Using GPAW at the PBE+D3(BJ) level, we search for the pressure at which the lattice parameter a of Ga2TeSe (P3m1) equals 3.856 Å within 0.009 Å. In the present work, only the settings 0, 2, 4 and 6 GPa were accessible to calculation.

The first run, at 0 GPa, gives 3.937 Å. The current value is too high. As pressure usually shortens the lattice parameters, the appropriate next setting is 2 GPa, for which the calculation returned 3.885 Å.

A linear estimate from the last two runs gives about 3.1 GPa. The nearest setting that can be used is 4 GPa, yielding 3.840 Å. No available setting meets the target of 3.856 Å within the tolerance. The adjacent settings 2 GPa and 4 GPa bracket it, and the nearer result is that of 4 GPa, namely 3.840 Å. A straight line between the two results would reach the target near 3.3 GPa.